# Searching crystals that contain indium for a target band gap

We are looking among 10 crystals that contain indium for one with a band gap of 0.21 eV, give or take 0.04 eV. Candidates are calculated one by one with LDA in GPAW 26.7.0. All structures used here come from an earlier relaxation with r2SCAN.

The table gives the mean atomic mass of each candidate, which is known in advance.

```
candidate	structure	mean atomic mass (u)
Ga3InN4	Cm	47.5
ScGaIn4N6	P3	54.8
Ga2InCuTe4	I-42m	103.5
AlIn3B2N6	Cm	39.8
In2AsN	R3m	79.6
InAg3Au3Sn	P-6m2	143.5
AlGaInBP4	Pm	43.3
Sc5InN6	Cm	35.3
InBAsP	Pmn2_1	57.9
Al2Ga3InP6	C2	47.0
```

For crystals that contain indium, earlier results point to a trend: as the mean atomic mass goes up, the band gap mostly goes down. So a higher mean atomic mass suggests a smaller band gap, and we pick accordingly.

The first candidate is Ga2InCuTe4, and its band gap comes out at 0.00 eV. Below target, so on to In2AsN, where the mean atomic mass is lower (79.6 u). It gives 0.00 eV. That is too low, so we move to a crystal with a lower mean atomic mass: InBAsP, at 57.9 u. It gives 0.18 eV. That matches the target of 0.21 eV, and the search ends with this crystal.